## Matching a desired ionisation energy across films with (11-20) faces

Which of 11 films with (11-20) faces has an ionisation energy of 7.712 eV, within 0.070 eV? The ionisation energy is determined for one candidate at a time with GPAW 26.7.0 using HSE06@PBE. The structures had been optimised beforehand with r2SCAN, a different method from that of the present calculations. For each of the candidates, the band gap has already been calculated in earlier work, and these values are collected in the table below.

```
candidate         crystal structure    film  band gap (eV)
AlP(11-20)                 wurtzite  15.4 Å            2.6
Zn3Te2Se(11-20)                P3m1   4.3 Å            3.3
Al2O3(11-20)                    R3m   4.5 Å            4.7
Zn2BeS3(11-20)                 P3m1   3.7 Å            4.6
HgPbS2(11-20)                   R3m   8.2 Å            2.2
ZnHgS2(11-20)                   R3m   4.0 Å            2.9
AlBPN(11-20)                   P3m1   7.9 Å            2.5
AlGaInAs3(11-20)               P3m1   6.2 Å            1.0
AlGaBAs3(11-20)                P3m1   7.7 Å            1.4
MgCdTe2(11-20)                  R3m   6.9 Å            2.6
AlSb(11-20)                wurtzite  10.9 Å            1.7
```

Among films with (11-20) faces, earlier results indicate that a larger band gap mostly goes together with a higher ionisation energy, which served as a guide in selecting the next candidate.

1. Beginning with Zn2BeS3(11-20), one obtains an ionisation energy of 7.205 eV.
2. Since the target is undershot, the next candidate is Al2O3(11-20), whose band gap is larger at 4.7 eV, and it returns 7.694 eV.

This crystal is therefore the one that was sought, and the search ended there.